Selecting from crystals that contain cadmium by maximum zone-centre phonon frequency without LO shift

Of 9 crystals that contain cadmium, one was sought with a maximum zone-centre phonon frequency without LO shift of 649 cm⁻¹, within 20 cm⁻¹. The maximum zone-centre phonon frequency without LO shift was calculated candidate by candidate, using MACE-MPA-0+D3(BJ) in MACE.

Earlier calculations had given the bulk modulus for every candidate. These values are listed below.

| candidate | bulk modulus (GPa) |
|---|---|
| MgZnCd2Se4 (Cm) | 49.1 |
| Zn4CdTeSe4 (Imm2) | 56.6 |
| Zn3Cd3Se5S (P3m1) | 55.8 |
| CdAg2SiTe4 (I-42m) | 43.8 |
| Al2CdSnO6 (P-3m1) | 119.5 |
| AlInCdO4 (R3m) | 150.8 |
| BeCd2HgSe4 (Pmm2) | 53.0 |
| Sc2Zn2CdO6 (R3m) | 131.6 |
| SrCd2O3 (Immm) | 96.2 |

Guide for the choice: in earlier results for crystals that contain cadmium, those with a higher bulk modulus mostly also had a higher maximum zone-centre phonon frequency without LO shift.

The search began with MgZnCd2Se4. Result: 277 cm⁻¹. Since the value was too low, the next candidate needed a higher bulk modulus. Sc2Zn2CdO6, at 131.6 GPa, was run and gave 637 cm⁻¹. The value fell within the tolerance, so the search ended with this crystal.